### Picking one of the films with (100) faces that contain oxygen by its electron affinity

We want to find, among 8 films with (100) faces that contain oxygen, one whose electron affinity is 6.409 eV to within 0.200 eV. Each candidate is calculated in turn with PW91 in GPAW 26.7.0. The geometries were taken from an earlier relaxation with PBE. Earlier calculations already give the band gap of each candidate, as listed in the table below.

```
candidate,crystal structure,film,band gap (eV)
SiGeO4(100),Cmmm,9.2 Å,2.318
ZrO2(100),P4_2/nmc,9.1 Å,2.876
SnSiO4(100),P-42_1m,9.1 Å,1.863
HfO2(100),P4_2/nmc,10.8 Å,3.727
AlBiO3(100),C2/m,11.8 Å,2.479
MgCu2O3(100),Pmmn,8.1 Å,0.163
TiSiO4(100),Cmmm,15.7 Å,0.937
Ta2O5(100),Cmmm,3.9 Å,2.751
```

For films with (100) faces that contain oxygen, earlier results suggest that the band gap and the electron affinity mostly move in opposite directions, so those with a larger band gap tend to have a smaller electron affinity. This guides the choice. For SiGeO4(100), the first candidate, the calculation yields 5.536 eV. Below target. The next choice is SnSiO4(100), with a smaller band gap of 1.863 eV. Its result is 5.601 eV. Below target. A candidate with a smaller band gap is taken: TiSiO4(100), band gap = 0.937 eV, giving 6.638 eV. The search ends here without a match. Going by the results so far and the rule that guided the search, the crystal we are after should have a band gap between 0.937 eV and 1.863 eV, but none of the candidates we have not yet tried falls in that range. The closest result came from TiSiO4(100), at 6.638 eV.